The task is to find the share of Si replaced by B that gives Si9Ge (Cm) a lattice parameter b of 3.7257 Å within 0.0070 Å. Each run is a PET-MAD-S 1.6 calculation in UPET. We can run the calculations at 0, 3.7, 5.56 and 11.11 % and at no other setting.

The first run, at 3.7 %, gives 3.8268 Å. That is too high, and one run does not show which way to go, so the second run is at 0 %. It gives 3.8653 Å.

The straight line through the two most recent points crosses the target at about 13.4 %. Running at 11.11 %, the nearest option, gives 3.7256 Å. That result is within the tolerance of the target, which ends the search.